Worked solution: matching the volume per atom of Si2GeSn3N8 (Pm) by choice of share of Sn replaced by Hf

The task is to find the share of Sn replaced by Hf that brings the volume per atom of Si2GeSn3N8 (Pm) to 13.439 Å³ within 0.010 Å³. I use PBEsol in VASP for each run. The settings available to me are 0, 33.3, 66.7 and 100 %, and nothing in between.

My first calculation is at 100 %, and the result is 13.690 Å³. Starting from the extreme setting gave a value that is too high, so I move inward to 66.7 %. The result is 13.582 Å³. I draw a straight line through the last two results. It meets the target near 23 %, so I run at 33.3 %, the closest setting, and get 13.520 Å³. Since the last step helped but did not reach the target, I go further, to 0 %. The result is 13.433 Å³. I am now within the tolerance of the target and stop after four runs.